**Locating the biaxial strain in the (10-10) plane at which ZnHgS2 (P3m1) attains a required band gap**

At which biaxial strain in the (10-10) plane does the band gap of ZnHgS2 (P3m1) come to 1.62 eV within 0.01 eV? This was determined from a series of TASK calculations performed with GPAW 26.7.0. The atomic positions and cell parameters used were those obtained from a previous PBEsol relaxation. Runs are available at -1, -0.5, 0, +0.5 and +1 % and at no other settings.

We began at -0.5 %, which yields 1.69 eV. This is too high, and since a single run does not indicate which direction to take, a second run was performed at +0.5 %. It gives 1.64 eV. The last two values, joined by a straight line, point to about +0.90 %. Since +1 % is the closest available setting, it was used next and gives 1.59 eV. No available setting meets the tolerance. The target, 1.62 eV, lies between the results for the neighbouring settings +0.5 % and +1 %, of which +0.5 % comes closer, at 1.64 eV. Interpolating linearly between them places the target at approximately +0.70 %.